AlWS4 (Cmmm): adjusting share of S replaced by Se to reach a chosen density

Using r2SCAN in the unnamed plane-wave code, we look for the share of S replaced by Se at which the density of AlWS4 (Cmmm) comes to 5.1 g/cm³, with a tolerance of 0.1 g/cm³. Our runs are limited to the settings 0, 25, 50, 75 and 100 %.

We begin with a run at 75 %, which gives 6.1 g/cm³. The value lies above the target. Since a single run does not tell us the direction, we try 25 % next and obtain 5.4 g/cm³.

A linear estimate from the last two points puts the target at about 4 %. The closest setting available is 0 %, and it yields 4.9 g/cm³. The search ends here without a setting that works. Between 0 % and 25 % the result crosses 5.1 g/cm³, but both values fall outside the tolerance. Of the two, 0 % comes closest with 4.9 g/cm³. A straight line between them hits the target at roughly 10 %.